# Selecting a crystal from the crystals that contain hafnium by its minimum direct gap

Among 12 crystals that contain hafnium, we searched for one with a minimum direct gap of 3.831 eV, within 0.090 eV, calculating one candidate at a time with ABINIT 10.8.3 at the PBEsol level.

For each candidate, the table below gives the formation energy obtained in earlier calculations.

| candidate | structure | formation energy (eV/atom) |
|---|---|---|
| Ba2ZrHfO6 | P4/mmm | -3.41 |
| HfTiGe2O8 | C2/m | -2.51 |
| HfNiSn | half-Heusler | -0.69 |
| BaSrHf2O6 | Fm-3m | -3.44 |
| Zr3HfO8 | P-4m2 | -3.53 |
| Ca3HfSnO7 | I4mm | -2.78 |
| BaCaHfSnO6 | F-43m | -2.80 |
| Zr2HfTiO8 | C2/m | -3.38 |
| HfO2 | fluorite | -3.56 |
| Hf3GeO8 | Pmmm | -3.05 |
| HfTiPb2O6 | I4mm | -2.49 |
| HfSi2GeO8 | Cmm2 | -2.61 |

The choice among the candidates is guided by earlier results for crystals that contain hafnium, in which a higher formation energy mostly came with a smaller minimum direct gap.

We began with HfNiSn, whose minimum direct gap comes out as 1.109 eV.

With the result below the target, we turned to BaCaHfSnO6, whose formation energy of -2.80 eV/atom is lower, and found 3.841 eV.

This matches the target of 3.831 eV within the tolerance, so this crystal is the one in question.